The question was at which strain along [001] under uniaxial stress the transverse strain of ZrTiO4 (I-4m2) came to 0.64 %, within 0.07 %. This was answered by rigid-ion Morse calculations in LAMMPS. Only the settings -3, -1.5, +1.5 and +3 % were available for runs.

The series began at +3 %, with a result of -0.70 %.

Result too low. Because a crystal that is stretched in one direction usually shrinks across it, the search moved to -1.5 %, which returned 0.34 %.

Fitting a straight line to the last two runs gave about -2.8 %. The closest setting on hand, -3 %, was run next and gave 0.68 %.

With 0.68 % at -3 %, the target was met. Search complete after three runs.